## Maximum zone-centre phonon frequency without LO shift of NbN (rock salt) as a function of pressure

We look for the pressure that gives NbN (rock salt) a maximum zone-centre phonon frequency without LO shift of 379.04 cm⁻¹, to within 2.00 cm⁻¹. Each run is an rVV10 calculation in the unnamed plane-wave code. Each run must use one of the listed settings. These are 0, 4, 8 and 12 GPa.

We start at 0 GPa. The result is 362.42 cm⁻¹. Because the first run sat at the end of the range and came out too low, only one side can be searched. 8 GPa is tried next. It yields 394.09 cm⁻¹.

By a straight line through the last two points, the target lies at about 4.2 GPa. The run at 4 GPa, the nearest setting, gives 378.80 cm⁻¹. It meets the tolerance. In total the search took three runs.

Below, the same runs are shown as a table, from first to last.

| pressure (GPa) | max. phonon at Γ, no LO shift (cm⁻¹) |
|---|---|
| 0 | 362.42 |
| 8 | 394.09 |
| 4 | 378.80 |